### Minimum direct gap across crystals that contain zirconium: a search for a target value

Which of 8 crystals that contain zirconium has a minimum direct gap of 2.269 eV, within 0.070 eV? We calculate the minimum direct gap candidate by candidate with PBEsol in VASP.

Earlier calculations give the formation energy for every candidate, as the following table shows.

```
candidate           formation energy (eV/atom)
ZrHf2GeO8 (R3m)                        −2.9520
ZrHfO4 (I4_1md)                        −3.5921
BaZrAl2O6 (Imm2)                       −3.0470
Zr2HfTiSe8 (I-42m)                     −1.0270
ZrSi2GeO8 (Pm)                         −2.6087
Zr2HfTiO8 (Immm)                       −3.4185
Zr3SiO8 (P-4m2)                        −3.0650
Li8ZrSnO8 (Amm2)                       −2.2008
```

Among crystals that contain zirconium, a higher formation energy has mostly gone together with a smaller minimum direct gap in earlier results, and the search makes use of this.

For ZrHfO4, the first candidate, we obtain a minimum direct gap of 3.755 eV. This is too high, so we take a crystal with a higher formation energy next: ZrSi2GeO8, whose formation energy is −2.6087 eV/atom. It gives 1.528 eV. The last two results define a line that meets the target at a formation energy of roughly −2.9359 eV/atom. We choose ZrHf2GeO8, with −2.9520 eV/atom, and get 2.304 eV. With its value inside the tolerance around the target of 2.269 eV, this crystal completes the search after three runs.